Goal: a volume per atom of 15.5 Å³, within 0.2 Å³, among 10 crystals that contain tungsten. Candidates are calculated singly with PBEsol in Quantum ESPRESSO.

Each candidate comes with its mean atomic mass, which is already known:

```
candidate,structure,mean atomic mass (u)
WMo2N3,P6_3/mmc,70
TiAlW,P-6m2,86
W2SiGeO8,Cmmm,50
Nb2RuWN3,Imm2,73
Co2Ni2WSi7,R3m,51
NbW6,C2/m,171
Mn3W2Si,P6_3/mmc,93
TaW3,Fm-3m,183
TiWN,Pmn2_1,82
WMo3,P2/m,118
```

Earlier results hold a useful trend for crystals that contain tungsten. Their volumes per atom mostly rise with their mean atomic masses, so a higher mean atomic mass points to a larger volume per atom, and this guides the choice.

The first candidate is Nb2RuWN3, with a volume per atom of 11.1 Å³. Below the target: the next choice is NbW6, with a higher mean atomic mass of 171 u, giving 15.9 Å³. The value exceeds the target. A crystal with a lower mean atomic mass is next, WMo3 with 118 u, and it gives 15.4 Å³. Its value matches the target of 15.5 Å³ within the tolerance, so this is the crystal we were looking for.